**Searching crystals of three elements for a given mean nearest-neighbour distance**

The aim is to find, among 9 crystals of three elements, a crystal whose mean nearest-neighbour distance is 2.736 Å, to within 0.040 Å. Candidates are calculated one after the other using PBE+D3(BJ) in SIESTA.

Each candidate's mean atomic mass is already available, as listed here.

```
candidate  structure  mean atomic mass (u)
CaGeO3          R-3c                    32
ZnIn2Te4       I-42m                   115
MgZn3O4         Amm2                    36
Cd4SO3         P-43m                    66
Al2CdTe4         I-4                    97
Na3LiBr4       Pm-3m                    49
AlGaO3            Cm                    29
AlIn7As8       P-42m                    89
AlGa3Sb4          Cm                    90
```

For crystals of three elements, earlier results point to a simple pattern: the mean atomic mass and the mean nearest-neighbour distance tend to rise together. A higher mean atomic mass mostly means a larger mean nearest-neighbour distance, and the choice follows from that.

The search starts with CaGeO3, which gives 1.860 Å. That is too low, so the next candidate has a higher mean atomic mass: Al2CdTe4, with 97 u. It gives 2.675 Å. The value falls short, so the search turns to ZnIn2Te4, whose mean atomic mass is higher at 115 u. Its result is 2.746 Å. So this is the crystal in question, and the search stops after three runs.